**A target minimum direct gap among crystals of space group Cm**

Here we have 12 crystals of space group Cm, and we want the one whose minimum direct gap is 0.733 eV, give or take 0.050 eV. The minimum direct gap of each candidate gets calculated with r2SCAN+D3(BJ)-ATM in the unnamed plane-wave code, one after the other. Just so it's clear where the structures come from, they had been relaxed with PBE+D3(BJ) beforehand, not with the method used for these values. For every candidate, we already know the mean atomic mass, listed here:

| candidate | mean atomic mass (u) |
|---|---|
| Hf4PtSe2S8 | 88 |
| Bi3Sb3Te5Se4 | 130 |
| In2SeS | 85 |
| MgSn3O4 | 56 |
| Bi3SbTe6 | 151 |
| WMo3Se3S5 | 72 |
| In3TeSeS | 97 |
| Sb4Te3S3 | 97 |
| Al2BiBr | 86 |
| WTeS | 114 |
| Sn4Se5S3 | 80 |
| Hf3Se5S | 107 |

We can lean on earlier results here. For crystals of space group Cm, a higher mean atomic mass mostly comes with a smaller minimum direct gap.

The search opens with Bi3SbTe6, with a minimum direct gap of 0.368 eV. Below the target. Next is Bi3Sb3Te5Se4, whose mean atomic mass is lower at 130 u, giving 0.172 eV. That didn't go as expected. With Bi3Sb3Te5Se4 we landed further from the target, so clearly the mean atomic mass isn't all that matters. To bring the value up toward the target, we pick a crystal with a lower mean atomic mass, namely In3TeSeS with 97 u. It yields 0.733 eV. So the search is over, since this crystal is the one being looked for.